Search over biaxial strain in the (001) plane for NbCrS4 (Cmmm). Target density: 4.014 g/cm³ ± 0.005 g/cm³. Method PET-OMat-S, program UPET. Only -2.25, -1.5, -0.75 and 0 % are open for calculation.

The starting run, at 0 %, yields 3.923 g/cm³. Current result: too low. Because stretching a crystal usually lowers its density, -0.75 % is the setting to try next. The run gives 3.955 g/cm³. The last two runs put the target at about -2.13 % on a straight line. The closest setting, -2.25 %, gives 4.016 g/cm³. That meets the target of 4.014 g/cm³ within tolerance. Search closed after three runs.